To find the pressure that gives CsF (rock salt) a minimum direct gap of 6.125 eV within 0.020 eV, I ran a series of PBE calculations with PySCF. The geometry of each crystal comes from a prior relaxation with PBEsol. Only a fixed set of settings could be run, namely 0, 1, 2 and 3 GPa.

The starting point was 0 GPa, where the value came out as 5.940 eV.

At the extreme setting used first, the result came out too low. This left settings on one side only, and the following run, at 2 GPa, gave 6.310 eV.

A straight line through the last two runs reaches the target at about 1.0 GPa. The nearest available setting is 1 GPa, and it gave 6.138 eV.

The result meets the target of 6.125 eV within the tolerance, which ended the search after three runs.